The aim was to identify, among 9 crystals that contain phosphorus, a crystal whose band gap is 1.082 eV to within 0.050 eV, with each candidate calculated in turn by PW91 in GPAW.

The following table lists the mean atomic mass, already known, for each of the candidates.

| candidate | structure | mean atomic mass (u) |
|---|---|---|
| Ga6Sb3AsP2 | Pm | 76.71 |
| Al2Ga2As3P | Fmm2 | 56.14 |
| Al3InAs3P | Amm2 | 56.44 |
| AlGaSbP | R3m | 62.36 |
| Ga2AsP | R3m | 61.34 |
| Al2In2As3P | Amm2 | 67.42 |
| GaP | wurtzite | 50.35 |
| In2AsP | P3m1 | 83.88 |
| AlIn3As3P | Amm2 | 78.40 |

For crystals that contain phosphorus, earlier results indicate that the band gap is mostly smaller where the mean atomic mass is higher. We use this to guide the choice.

We began with AlIn3As3P, whose band gap comes out as 0.196 eV.

The value lies below the target, and the next candidate, Ga2AsP, has a lower mean atomic mass of 61.34 u. It yields 0.650 eV.

With the result below the target, we turned to GaP, whose mean atomic mass of 50.35 u is lower, and found 1.257 eV.

On a linear estimate from the two most recent results, the target corresponds to a mean atomic mass near 53.52 u. The closest remaining candidate is Al2Ga2As3P, at 56.14 u. Its result is 1.101 eV.

This crystal is therefore the one that was looked for, and the search ends after four runs.